### Selecting from crystals of space group Cmmm that contain oxygen by band gap

The question is which of 10 crystals of space group Cmmm that contain oxygen has a band gap of 2.19 eV, within 0.09 eV. The band gap is calculated for one candidate at a time with LDA in Quantum ESPRESSO 7.5. Structures used here come from an earlier relaxation with r2SCAN.

Each candidate's mean atomic mass, known beforehand, appears in the table below.

| candidate | mean atomic mass (u) |
|---|---|
| SrCo2O3 | 42 |
| SrCu2O3 | 44 |
| VW3O8 | 61 |
| Hf3VO8 | 60 |
| GeSnO4 | 43 |
| Hf2SiGeO8 | 49 |
| HfSiGeSnO8 | 44 |
| TaTeO | 108 |
| Ca2OF2 | 27 |
| SnSiO4 | 35 |

The choice draws on earlier results for crystals of space group Cmmm that contain oxygen: those with a higher mean atomic mass mostly show a smaller band gap.

First in line is HfSiGeSnO8, whose band gap is 1.98 eV.

The value lies below the target, so the search turns to a lower mean atomic mass and takes SrCo2O3, at 42 u. This gives 0.00 eV.

The result for SrCo2O3 moved away from the target, against the rule of thumb, so the mean atomic mass is not all that counts. The search continues. Since the result is below the target, the next candidate has a lower mean atomic mass. The choice is Ca2OF2 (27 u), which gives 2.76 eV.

The last two results, joined by a straight line, point to a mean atomic mass near 30 u. Next is SnSiO4, whose mean atomic mass of 35 u is closest, and it gives 2.16 eV.

Thus the crystal being looked for is found after four runs.